## Matching a target electron affinity among films that contain tellurium

To identify which of 10 films that contain tellurium has an electron affinity of 3.717 eV within 0.050 eV, we calculate the candidates one at a time with HSE03 in VASP. The calculations start from structures relaxed with r2SCAN.

Earlier calculations provide the band gap for every candidate, as the following table shows.

| candidate | crystal structure | film | band gap (eV) |
|---|---|---|---|
| Ge4SnTe4Se(11-20) | R3m | 4.2 Å | 1.16 |
| Hg2TeSe(11-20) | R3m | 9.1 Å | 1.13 |
| SnPb4Te3S2(11-20) | R-3m | 4.4 Å | 1.64 |
| GaCuTe2(110) | I-42d | 4.2 Å | 1.91 |
| ScCuTe2(11-20) | P3m1 | 8.5 Å | 1.60 |
| Cd2HgTeS2(11-20) | P3m1 | 6.4 Å | 1.95 |
| Cd5Te4Se(100) | I-4m2 | 9.1 Å | 1.91 |
| SnPb4TeS4(11-20) | R3m | 4.2 Å | 1.75 |
| ZnHgTeSe(11-20) | P3m1 | 10.8 Å | 1.42 |
| YbTe(001) | rock salt | 15.6 Å | 2.03 |

Earlier results for films that contain tellurium show that those with a larger band gap mostly have a smaller electron affinity, and this trend guides the choice among the candidates. The search begins with Hg2TeSe(11-20), which yields 4.334 eV. Being above the target, this points to a crystal with a larger band gap, and ScCuTe2(11-20), at 1.60 eV, yields 3.702 eV. This crystal is the one sought, and the search ends.